Among 11 crystals of four elements, the task is to find a crystal whose volume per atom is 26.0 Å³ to within 0.5 Å³. The volume per atom is calculated with LDA, in SIESTA 5.4.2, candidate by candidate.

Known values of mean atomic mass for all candidates are as follows.

| candidate | mean atomic mass (u) |
|---|---|
| Ba2TaRuO6 (Fm-3m) | 65.27 |
| PtSnTe2S2 (P2/m) | 105.52 |
| BePbTeS (R3m) | 93.97 |
| ReWMo2Se8 (Pmm2) | 99.48 |
| ZnCd2SeS2 (I-4m2) | 72.22 |
| InAgSeS (Cc) | 83.43 |
| Ga2Au2TeSe3 (P3m1) | 112.24 |
| Mo2Sn2Se7S (P3m1) | 84.51 |
| NaNb2CuO6 (R3) | 36.83 |
| Pd3PtSiGe3 (Pm) | 95.04 |
| Ga2In2AsN3 (Pmm2) | 60.75 |

For crystals of four elements, earlier data link a higher mean atomic mass to a larger volume per atom in most cases, and this steers the selection. Candidate one is Ga2In2AsN3: 15.6 Å³. The result falls short, so a higher mean atomic mass is tried: PtSnTe2S2, at 105.52 u, gives 23.6 Å³. The last result is too low, so a crystal with a higher mean atomic mass comes next: Ga2Au2TeSe3, at 112.24 u. It gives 25.7 Å³. That matches the target of 26.0 Å³ within the tolerance, so this is the crystal looked for, found after three runs.